The strain along the line at right angles to a shortest lattice vector under uniaxial stress is sought at which ReMoSe4 (single layer) has a work function of 4.286 eV (tolerance 0.006 eV). Runs are done with PBE in VASP. No settings other than -1.6, -0.8, 0, +0.8 and +1.6 % can be run.

The initial calculation is made at -1.6 % and returns 4.258 eV. With 0 %, the next run gives 4.320 eV. This follows from the first run, which used the outermost setting and returned a value that was too low, so only one side of the range was left to search. A straight line through the two latest points meets the target near -0.88 %, so -0.8 % is chosen. Result: 4.288 eV. The search ends here, since the result is close enough to the target. Total: three runs.